## Finding the strain along [010] under uniaxial stress that gives AlGa3O6 (Cm) a target volume per atom

Using PBEsol in VASP, we looked for the strain along [010] under uniaxial stress at which the volume per atom of AlGa3O6 (Cm) equals 10.18 Å³ to within 0.01 Å³. Runs are only possible at the following settings: -2, -1, 0, +1 and +2 %.

The search begins at 0 %, where the value is 10.23 Å³. Our current value is too high. Physics points the way here: stretching a crystal usually gives it more volume. Following that, we moved to -2 % and obtained 10.13 Å³. Drawing a straight line through the last two results puts the target near -1.0 %, so we run at -1 %, the closest setting available, and get 10.18 Å³. This is within the tolerance, so -1 % is the answer, with a value of 10.18 Å³.